Among 8 crystals that contain aluminium, the search looks for one whose band gap comes to 2.328 eV, give or take 0.080 eV, calculating candidates one by one with PBEsol in FLEUR MaX-R8.1. All values refer to crystal structures that were relaxed beforehand with HSE06.

The mean atomic mass of all candidates is already available and is shown below.

```
candidate          mean atomic mass (u)
AlGaTeS2 (Imm2)                   57.69
Lu2ScAlO6 (C2/m)                  51.79
Al3InP4 (Amm2)                    39.96
AlInAs2 (P3m1)                    72.91
AlAuTe2 (I-42d)                  119.79
NbAlO4 (P2_12_12)                 30.65
AlAgO2 (P6_3/mmc)                 41.71
ScAlN2 (Cmmm)                     24.99
```

Past results for crystals that contain aluminium suggest that a higher mean atomic mass mostly comes with a smaller band gap. The search leans on that tendency when picking candidates.

1. The calculation begins with Al3InP4 and returns 1.280 eV.
2. Since the value is below the target, the search moves to a crystal with a lower mean atomic mass, namely ScAlN2 (24.99 u), which gives 2.407 eV.

The result sits close enough to the target to settle the matter, and the search ends with this crystal after two runs.